KTaO3 (cubic perovskite): matching a target minimum direct gap by varying the biaxial strain in the (001) plane

The task was to set the biaxial strain in the (001) plane so that KTaO3 (cubic perovskite) had a minimum direct gap of 3.265 eV, within 0.002 eV. Calculations with r2SCAN in VASP answered it. The available settings were -2.4, -1.2, 0, +1.2 and +2.4 %. No others could be used.

The first run was at -1.2 %. It gave 3.260 eV. The result fell short. We needed a second point, so we ran at -2.4 %. The value was 3.264 eV. That fell within the tolerance. No further run was needed.